We want to find the strain along [001] under uniaxial stress that brings the band gap of BiSCl (Pnma) to 3.197 eV, give or take 0.010 eV, using GLLB-SC in GPAW. All calculations start from structures relaxed earlier with PBE+D3(BJ). Runs can be done at 0, +1.5, +3 and +4.5 %, but not at any setting in between or beyond.

The first run, at 0 %, gives 3.087 eV. Starting at one end of the range gave a value below what we want. From here the search can only go one way, so we try +1.5 %. The result is 3.134 eV. A linear estimate from the last two runs points to about +3.5 %. We use +3 %, the nearest setting we can run, and obtain 3.177 eV. We are getting closer but are not there yet. A run further on, at +4.5 %, gives 3.228 eV. None of the available settings works. The target of 3.197 eV falls between the results for the neighbours +3 % and +4.5 %, and both miss by more than the tolerance. Of the two, +3 % comes closest with 3.177 eV. A straight line between the results suggests about +3.6 %.